Which of 8 cadmium-doped crystals has a substitution energy of 2.60 eV, within 0.20 eV? The substitution energy is calculated with PBEsol in the unnamed code, one candidate at a time. For each candidate, the change in volume per atom from earlier calculations is as follows:

| candidate | crystal structure | defect | change in volume (%) |
|---|---|---|---|
| CoSi2 | fluorite | Cd-doped, cell of 48 atoms | 2.679 |
| GaIn2AsP2 | Cm | Cd-doped, cell of 36 atoms | -0.290 |
| WSi2 | I4/mmm | Cd-doped, cell of 48 atoms | 1.381 |
| GaInSb2 | R3m | Cd-doped, cell of 32 atoms | -0.493 |
| InAgS2 | I-42d | Cd-doped, cell of 32 atoms | -0.361 |
| W | bcc | Cd-doped, cell of 32 atoms | 0.457 |
| NbN | NiAs type | Cd-doped, cell of 36 atoms | 1.059 |
| GaAlAs2 | P3m1 | Cd-doped, cell of 48 atoms | 0.728 |

For cadmium-doped crystals, earlier results show change in volume per atom and substitution energy mostly rising together. A larger change in volume per atom therefore points to a higher substitution energy.

For Cd-doped GaAlAs2, the first candidate, the substitution energy comes out as 1.14 eV. The value falls short of the target, which points to a larger change in volume per atom. Cd-doped WSi2, with 1.381 %, gives 4.82 eV. The last two results, joined by a straight line, place the target at a change in volume per atom of about 0.987 %. Cd-doped NbN, at 1.059 %, is nearest and gives 4.71 eV. The search closes here. From the results and the rule used to pick candidates, the wanted change in volume per atom lies between 0.728 % and 1.059 %, and none of the untried crystals has a value in that range. Closest so far: Cd-doped GaAlAs2, with 1.14 eV.